This part records a search among 13 crystals of two elements for a band gap of 7.6 eV, within 0.3 eV. Each candidate was calculated on its own with GLLB-SC in GPAW. The geometries were relaxed with HSE06 in a separate step before I ran these calculations.

Here are the candidates with their mean atomic mass, which I had before the search.

\begin{tabular}{lr}
\hline
candidate & mean atomic mass (u) \\
\hline
CaF2 (fluorite) & 26 \\
In2S3 (R-3c) & 65 \\
SnO2 (rutile) & 50 \\
SiO2 (P6\_3/mmc) & 20 \\
ZnS (P6\_3mc) & 49 \\
HfO2 (P4\_2/nmc) & 70 \\
SnS (Pnma) & 75 \\
ZrO2 (C2/m) & 41 \\
HgSe (P3\_221) & 140 \\
ZrO2 (I4\_1/amd) & 41 \\
MgSe (wurtzite) & 52 \\
AlN (wurtzite) & 20 \\
ZrO2 (P4\_2/nmc) & 41 \\
\hline
\end{tabular}

In my earlier results for crystals of two elements, those with a higher mean atomic mass mostly have a smaller band gap. I used this to guide the choice, but only within crystals of two elements.

I started with HgSe, whose band gap came out as 2.4 eV. The result was below the target, so the next run was SnS, with its lower mean atomic mass of 75 u. It gave 1.6 eV. Here SnS went the wrong way, contrary to the rule of thumb. Clearly more than the mean atomic mass matters, and I went on from there. To bring the value up, I turned to a crystal with a lower mean atomic mass. That was SiO2, at 20 u, which gave 10.2 eV. That is too high, so I moved to a crystal with a higher mean atomic mass: ZrO2 (C2/m), at 41 u. It gave 7.7 eV. That matches the target of 7.6 eV within the tolerance, which makes this crystal the one sought. The search took four runs.